Our task is to find, among 11 films that contain thallium, a crystal whose electron affinity is 2.63 eV, within 0.08 eV. Each candidate is calculated in turn with PBEsol, using VASP. Earlier calculations give the following values of band gap for the candidates.

| candidate | crystal structure | film | band gap (eV) |
|---|---|---|---|
| TlI(110) | – | 15 Å, Tl at the surface | 1.5 |
| TlCuSe2(110) | I-42d | 8.3 Å | 0.2 |
| TlMo3Te3(0001) | P6_3/m | 9.1 Å | 0.2 |
| ZnTl2GeSe4(100) | I-42m | 11.9 Å | 0.6 |
| TlBS3(010) | P2_1/c | 11.8 Å | 1.8 |
| CsTlICl(110) | P4mm | 6.8 Å | 3.3 |
| TlSbPBr(11-20) | R3m | 4.0 Å | 1.1 |
| CsTlP2S6(100) | Imm2 | 10.6 Å | 1.6 |
| Tl3IBr2(11-20) | P-6m2 | 4.5 Å | 2.6 |
| TlS(101) | I4/mcm | 5.1 Å | 1.3 |
| InTlS2(11-20) | R-3m | 3.8 Å | 1.7 |

We let earlier results for films that contain thallium guide the choice. In those, a larger band gap mostly came with a smaller electron affinity. We begin with TlMo3Te3(0001), for which the calculation gives 4.37 eV. This is too high, so we turn to a crystal with a larger band gap: TlBS3(010), whose band gap is 1.8 eV. It gives 2.94 eV. The value lies above the target. Moving to a larger band gap, we calculate Tl3IBr2(11-20), whose band gap is 2.6 eV, and get 2.64 eV. That is close enough to the target of 2.63 eV, so this crystal is our answer.